The task is to find the biaxial strain in the (0001) plane that gives SnO2 (P6_3mc) a minimum direct gap of 1.7 eV, to within 0.1 eV. The runs use G0W0@PBE in VASP. Each crystal structure had been relaxed with PBE+D3(BJ) beforehand. Calculations are available only at the following settings: 0, +1.5, +3 and +4.5 %.

A first calculation at 0 % yields 2.9 eV.
Starting at an extreme setting gave a value above the target. The remaining candidates therefore all lie on one side, and +1.5 % is tried next. The result is 2.3 eV.
The linear estimate from the last two runs is about +3.0 %. We take +3 %, the nearest setting available, and obtain 1.7 eV.
With this value inside the tolerance, no further runs are needed.

For reference, the runs are repeated below in the sequence in which they were performed.

| strain (%) | minimum direct gap (eV) |
|---|---|
| 0 | 2.9 |
| 1.5 | 2.3 |
| 3 | 1.7 |